## Adjusting the pressure to reach a target c-axis product of resistivity and mean free path in Y2C (R-3m)

The task was to determine the pressure that brings the c-axis product of resistivity and mean free path of Y2C (R-3m) to 25.4 ×10⁻¹⁶ Ω m² within 0.4 ×10⁻¹⁶ Ω m². I used PBEsol in VASP for this. As it stands, we can compute results at 0, 1.5, 4.5 and 6 GPa and at no other settings.

The starting point was 1.5 GPa, where the result was 29.4 ×10⁻¹⁶ Ω m². Since the value was too high and the direction was not yet known, I made a second run at 4.5 GPa, obtaining 25.1 ×10⁻¹⁶ Ω m². With this result the target is met within the tolerance, after two runs. Interpolating between the runs, exactly 25.4 ×10⁻¹⁶ Ω m² would be reached at about 4.29 GPa.